The minimum direct gap of Si4Ge (R3m) was to be brought to 1.307 eV, within 0.002 eV, by choice of the strain along [0001] under uniaxial stress. The runs used PBEsol in VASP. The set of settings was fixed in advance at 0, +1, +2 and +3 %, so runs could be made at these values only.

The first run, at 0 %, gave 1.220 eV.
After the first run at an extreme setting gave a value that was too low, the search was limited to settings on one side. The result for +2 % was 1.303 eV.
The last step had gone the right way but not far enough, so the next run was made further on, at +3 %. It gave 1.308 eV.
This was within the tolerance, and the search ended after three runs.